Among 14 films with (110) faces, one with an ionisation energy of 5.736 eV is sought. The tolerance is 0.200 eV. Calculations use HSE06@PBE in GPAW and cover one candidate per run. The crystal structures had been relaxed with PBE before these calculations. Known values of the band gap from earlier calculations are listed for all candidates.

| candidate | crystal structure | film | band gap (eV) |
|---|---|---|---|
| NaAlAsI(110) | Fmmm | 14.7 Å | 1.222 |
| Pb2SeS(110) | P4/mmm | 12.2 Å | 1.613 |
| SnPbO2(110) | Imma | 7.9 Å | 2.079 |
| CsRbGeF6(110) | F-43m | 9.5 Å | 8.107 |
| CdSe(110) | zinc blende | 6.6 Å | 2.201 |
| CdTe(110) | zinc blende | 7.0 Å | 2.108 |
| SiGe(110) | zinc blende | 11.9 Å, H-capped | 1.604 |
| SnPbTe2(110) | P4/mmm | 9.7 Å | 0.696 |
| GaN(110) | zinc blende | 4.8 Å | 2.278 |
| AlAs(110) | – | 12 Å, As at the surface | 1.684 |
| BaCaCl4(110) | – | 10 Å, Ca at the surface | 5.650 |
| In2Si2O7(110) | C2/m | 10.5 Å | 3.858 |
| Ga5Sb3As2(110) | – | 11 Å, As at the surface | 0.837 |
| CsKF2(110) | P4/mmm | 8.8 Å | 6.225 |

Guide for the search: earlier results for films with (110) faces. In these, the ionisation energy is mostly higher where the band gap is larger. First, Pb2SeS(110) is tried. Its ionisation energy is 4.802 eV. Too low. The next pick is GaN(110), whose band gap is larger, at 2.278 eV. It gives 6.445 eV. By a straight line through the last two points, the target needs a band gap of about 1.991 eV. Of the remaining crystals, SnPbO2(110) is closest with 2.079 eV. It yields 5.115 eV. The result falls short. The search moves to a larger band gap. The candidate is CdSe(110), at 2.201 eV. The result is 6.226 eV. The value lies above the target. So the next candidate should have a smaller band gap. CdTe(110) is chosen, at 2.108 eV. Its result is 5.723 eV. The tolerance is met. This crystal is the result of the search.